### Finding the biaxial strain in the (0001) plane that gives Ga3InSe3S (P3m1) the wanted in-plane stress

Goal: find the biaxial strain in the (0001) plane at which Ga3InSe3S (P3m1) has an in-plane stress of -0.7 GPa, give or take 0.2 GPa. Method: PBE+D3(BJ) in Quantum ESPRESSO. For this check, the available settings are -1.6, -0.8, +0.8 and +1.6 %, so the answer has to come from one of those.

Starting point +1.6 %, result 1.5 GPa. The value so far is too high. Since more stretching needs more tensile stress, the next run goes to +0.8 %, which gives 0.8 GPa. A straight line through the last two runs reaches the target at about -0.91 %. The nearest available setting is -0.8 %, which gives -0.8 GPa. That meets the target of -0.7 GPa within the tolerance. The search is finished.